### Log: mean nearest-neighbour distance of HfTiN2 (P-6m2) as a function of biaxial strain in the (11-20) plane

I am searching for the biaxial strain in the (11-20) plane that brings the mean nearest-neighbour distance of HfTiN2 (P-6m2) to 2.166 Å, within 0.003 Å. Each run is a MACE-MPA-0 calculation in MACE 0.3.16. The settings open to me are -3, -2, -1 and 0 %, and nothing else.

Run 1 at 0 %: 2.186 Å. So far the result is too high. I know that stretching a crystal usually moves its atoms apart, so the next setting to try was -1 %. It gave 2.165 Å. This is within tolerance, so the search ends after two runs. Between the runs, an interpolation puts exactly 2.166 Å at about -0.95 %.